**Target formation energy: a search among crystals that contain hafnium**

We are looking among 10 crystals that contain hafnium for one with a formation energy of −0.5377 eV/atom, give or take 0.0900 eV/atom. Candidates are calculated one by one with PBE in Quantum ESPRESSO 7.5. Earlier calculations give the following mean nearest-neighbour distance for each candidate.

| candidate | structure | mean nearest-neighbour distance (Å) |
|---|---|---|
| ZrHf3Ni7Ge6 | R-3m | 2.540 |
| BaHfAl2O6 | R32 | 2.015 |
| Hf2TiN3 | P-3m1 | 2.216 |
| BaLiLaHf3O9 | P3m1 | 2.137 |
| HfW2N3 | P-3m1 | 2.183 |
| HfSnO4 | P2_1/m | 2.048 |
| Hf2Ti3C2N3 | R3m | 2.189 |
| Hf4Ni7Ge6 | Im-3m | 2.542 |
| HfTiPb2O6 | Imm2 | 2.050 |
| Hf6CN5 | P-3m1 | 2.271 |

For crystals that contain hafnium, earlier results point to a trend: the mean nearest-neighbour distance and the formation energy mostly rise together. So a larger mean nearest-neighbour distance suggests a higher formation energy, and we pick accordingly.

We start with HfSnO4. Its formation energy is −2.4401 eV/atom.

Too low. Next is ZrHf3Ni7Ge6, whose mean nearest-neighbour distance is larger at 2.540 Å, and it gives −0.5840 eV/atom.

The search is done, since this crystal is the match. Total: two runs.